Which biaxial strain in the (001) plane gives Ti2AlGa (Pmmm) a volume per atom of 16.171 Å³, within 0.040 Å³? To find out, we calculate the volume per atom with PBE in VASP 6.6.1 at several settings. The choice is restricted to -2, -1, 0, +1 and +2 %, since these are the only settings at which a run can be made.

At 0 %, the starting point, the result is 15.953 Å³.

So far the value is too low. Physics gives a clear hint here: stretching a crystal usually gives it more volume. Following that hint, we move to +2 % and obtain 16.366 Å³.

A straight line through the last two runs reaches the target at about +1.1 %. The nearest setting available is +1 %, which gives 16.159 Å³.

This meets the tolerance, and no further runs are needed.